For Re (hcp), we look for the biaxial strain in the (0001) plane that brings the in-plane stress to −9.6 GPa, within 2.0 GPa. Each setting is calculated with PET-MAD-S 1.6, using UPET. Only the following settings can be run: -2.4, -1.2, +1.2 and +2.4 %.

Starting at −1.2 %, the value comes out as −6.4 GPa.

The value so far is too high. Since more stretching needs more tensile stress, the next setting should lie on the side that corrects this, so the next run uses −2.4 %. It gives −15.0 GPa. The best that the available settings offer is −1.2 %, with −6.4 GPa, and that is still outside the tolerance. The target −9.6 GPa lies between the results for the neighbouring settings −2.4 % and −1.2 %. A straight line through those two results crosses the target at about −1.6 %.